The question is which of 12 films that contain indium has a surface energy of 0.22 J/m², within 0.03 J/m². The surface energy is calculated with r2SCAN in VASP, one candidate at a time. For each candidate the mean nearest-neighbour distance is known from earlier calculations and appears in the following table.

| candidate | crystal structure | film | mean nearest-neighbour distance (Å) |
|---|---|---|---|
| Cs2NaInCl6(110) | Fm-3m | 7.4 Å | 2.742 |
| In3As2P(100) | I-4m2 | 6.4 Å | 2.592 |
| InAgSe2(11-20) | P3m1 | 6.4 Å | 2.551 |
| AlInSbP(11-20) | R3m | 4.3 Å | 2.434 |
| Ga2InSb3(010) | Imm2 | 6.7 Å | 2.685 |
| Ga2In3P5(100) | C2 | 4.5 Å | 2.385 |
| InCl(100) | Cmcm | 8.6 Å | 2.815 |
| GaInP2(11-20) | R3m | 8.0 Å | 2.386 |
| GaIn2SbAs2(100) | Imm2 | 8.6 Å | 2.548 |
| GaInAsN(11-20) | P3m1 | 5.6 Å | 2.074 |
| InSb(11-20) | wurtzite | 9.2 Å | 2.816 |
| Al2InPN2(11-20) | P3m1 | 6.9 Å | 1.963 |

Since earlier results for films that contain indium mostly pair a larger mean nearest-neighbour distance with a lower surface energy, the search is steered accordingly.

1. The first candidate is AlInSbP(11-20), with a surface energy of 0.53 J/m².
2. Too high. Moving to a larger mean nearest-neighbour distance, the next candidate is Cs2NaInCl6(110) (2.742 Å), which gives 0.23 J/m².

This crystal is therefore the one sought, found after two runs.